Calculations in SIESTA 5.4.2 with PBEsol+D3(BJ) are used here. They should find the pressure at which AlIn4Sb5 (Imm2) reaches a mean nearest-neighbour distance of 2.7242 Å, within 0.0020 Å. The choice of settings is fixed. Calculations can be done at 0, 0.5, 1, 1.5 and 2 GPa, and at no other values.

We start at 2 GPa. The result is 2.7086 Å.

We know that pressure usually brings the atoms closer together. The current value is too low. This points to 1 GPa as the next setting. The result is 2.7246 Å.

It meets the tolerance. In total the search took two runs.

For exactly 2.7242 Å, interpolation between runs gives about 1.025 GPa.